At which share of Ga replaced by Sc does the band gap of AlGa3In2N6 (Cm) come to 1.74 eV, within 0.05 eV? I answered this with PBE calculations in CP2K 2026.2. The settings are limited to 0, 33.3, 66.7 and 100 %, so any run has to use one of them.

I began with a run at 100 % and got 1.97 eV. My first run used a setting at one end of the available range, and its value was already too high. That left only the settings on one side, so I ran 33.3 % next, which gave 1.19 eV. A straight line through the last two runs reaches the target at about 80 %. The nearest setting available is 66.7 %, and it gave 1.71 eV. Since this lies within the tolerance, no further runs were needed. The search took three runs in total.